**Searching among crystals that contain nitrogen for a given Debye temperature**

Here the question is which crystal among 10 crystals that contain nitrogen reaches a Debye temperature of 684 K, within 20 K. We calculate the Debye temperature candidate by candidate with PET-MAD-S 1.6 in UPET.

The mean atomic mass of every candidate is known in advance and is given in the following table.

```
candidate   structure  mean atomic mass (u)
Sc2InN3        P4/mmm                 41.13
NaSbN2          I-42d                 43.19
WMoN2        P6_3/mmc                 76.95
YSc4GaN6         Cmmm                 35.21
Zr5HfC3N3          Cm                 59.39
YScAl2N4         R-3m                 30.48
Mg3ZnSi4N8         P1                 22.67
TaNbN            P31m                 95.95
Al2GaSbN2          Cm                 45.58
YGaN2              Cm                 46.66
```

For crystals that contain nitrogen, earlier results suggest that a higher mean atomic mass mostly goes with a lower Debye temperature. This trend helps us decide which candidate to try next.

Our first choice is YScAl2N4. Its Debye temperature is 796 K. The result lies above the target. Following the rule of thumb, we pick a crystal whose mean atomic mass is higher, namely Al2GaSbN2 (45.58 u), and obtain 494 K. A straight line through the last two results puts the target at a mean atomic mass of about 36.08 u. Of the candidates left, YSc4GaN6 is closest, at 35.21 u. It gives 766 K. From the last two results, a linear estimate gives a mean atomic mass of roughly 38.34 u. Among the candidates left, Sc2InN3 is nearest with 41.13 u. The result is 697 K. The calculation for Sc2InN3 gives 697 K, within the tolerance, so we stop here after four runs.